A target density among crystals of three elements

Which of 12 crystals of three elements has a density of 7.77 g/cm³, within 0.40 g/cm³? The density is calculated for one candidate at a time, with MACE-MPA-0 in MACE. For all candidates, the mean atomic mass is known in advance. The values are as follows.

```
candidate	mean atomic mass (u)
Na4Cl3F (Pm-3m)	27
TiSiO4 (P2_1)	23
TiGe3O8 (Cmmm)	33
Cd3HgSe4 (R-3m)	107
AgAuRh2 (P2/m)	128
TiNi4W (C2/m)	78
LuTlS2 (R-3m)	111
Mg3BiSb (P3m1)	81
NbSnS4 (Cmmm)	57
Al4RhRu3 (Im-3m)	64
Ti3SiO8 (C2/m)	25
HfMnB (P-62m)	81
```

In crystals of three elements, the mean atomic mass and the density mostly rise together, as earlier results show. Those with a higher mean atomic mass thus tend to have a higher density. This guided the search.

1. The first candidate is HfMnB. Its density is 11.24 g/cm³.
2. The result is too high. The next crystal, NbSnS4, has a lower mean atomic mass of 57 u. It yields 4.18 g/cm³.
3. The last two results define a straight line. It reaches the target near a mean atomic mass of 69 u. Al4RhRu3, with 64 u, is closest. It yields 7.86 g/cm³.

This crystal is therefore the one sought.